Selection of a crystal with a given mean nearest-neighbour distance from crystals of three elements

For 9 crystals of three elements, the mean nearest-neighbour distance is computed one by one with RPBE+D3 using GPAW, until a value of 2.46 Å within 0.03 Å is found.

Known values of the mean atomic mass are given for all candidates in the following table.

\begin{tabular}{lr}
\hline
candidate & mean atomic mass (u) \\
\hline
Mg2PBr (P3m1) & 40 \\
GaInSe2 (P6\_3mc) & 86 \\
GaInS2 (P6\_3mc) & 62 \\
AlInO3 (R32) & 38 \\
GaInTe2 (P6\_3mc) & 110 \\
AlGa2P3 (Imm2) & 43 \\
Li2LaCd (Heusler) & 66 \\
Be2BiCl (P3m1) & 66 \\
AlInO3 (R3c) & 38 \\
\hline
\end{tabular}

For crystals of three elements, a larger mean nearest-neighbour distance has mostly been found together with a higher mean atomic mass in earlier results, and candidates are chosen on this basis.

A first calculation is made for AlInO3 (R32), giving 1.99 Å. Since the result is too low, a higher mean atomic mass is required. The candidate Li2LaCd (66 u) gives 3.16 Å. A straight line through the last two results puts the target at a mean atomic mass of about 49 u. Of the candidates left, AlGa2P3 comes nearest, at 43 u. It gives 2.38 Å. The value falls short of the target. Next, GaInS2 is chosen for its higher mean atomic mass (62 u), and 2.46 Å is obtained. The crystal looked for is thus identified, its result matching the target of 2.46 Å.